For TiBeCo2 (Heusler), which biaxial strain in the (110) plane gives a volume per atom of 10.54 Å³ within 0.02 Å³? Calculations with PBEsol in VASP decide. Runs can be made only at 0, +0.75, +1.5 and +2.25 %.

Run 1 (0 %): 10.48 Å³. Result so far: too low. Known relation: stretching a crystal usually gives it more volume. Next setting accordingly: +0.75 %. Value: 10.58 Å³. The target 10.54 Å³ falls between the results for 0 % and +0.75 %, which are adjacent settings. Both miss the tolerance. Closest: +0.75 %, at 10.58 Å³. A straight line between the two results crosses the target near +0.45 %.